Goal: a density of 7.535 g/cm³ for ZrHfCo4Si4 (Cmmm), within 0.020 g/cm³, by adjusting the biaxial strain in the (001) plane. Calculations: PBEsol, VASP 6.6.1. The only settings available for runs are -1.5, 0, +1.5 and +3 %.

The first run, at 0 %, gives 7.858 g/cm³.

The result so far is too high. Since stretching a crystal usually lowers its density, I moved to +3 %, which gives 7.525 g/cm³. This lies within the tolerance, which ends the search after two runs.